The question is at which biaxial strain in the (001) plane the mean nearest-neighbour distance of BaHf2SnO6 (Pmm2) equals 2.1561 Å, to within 0.0020 Å. It is answered by PBEsol calculations carried out in VASP 6.6.1. Runs are available only at the following settings: -0.8, 0, +0.8 and +1.6 %.

Starting at 0 %, the result is 2.1512 Å.

As stretching a crystal usually moves its atoms apart, a value that is too low indicates on which side to continue. The next run uses +0.8 % and yields 2.1598 Å.

No available setting meets the tolerance. The target of 2.1561 Å falls between the results for 0 % and +0.8 %, which are adjacent settings. Closest result: 2.1598 Å, with +0.8 %. A straight line between the two results gives the target at approximately +0.46 %.